At which biaxial strain in the (100) plane does the density of ZrTiO4 (Cmmm) equal 4.817 g/cm³, within 0.010 g/cm³? Calculations with PBE in GPAW settle it. Settings are fixed in advance. They are -1.6, -0.8, 0, +0.8 and +1.6 %, and runs are possible at these only.

The search starts at 0 %. The result is 4.755 g/cm³. So far the result is too low. Since stretching a crystal usually lowers its density, the search moves to -1.6 %. That run gives 4.875 g/cm³. A linear estimate from the last two runs points to about -0.83 %. The closest setting that can be used is -0.8 %. The result there is 4.814 g/cm³. That is close enough to 4.817 g/cm³. No further runs are needed.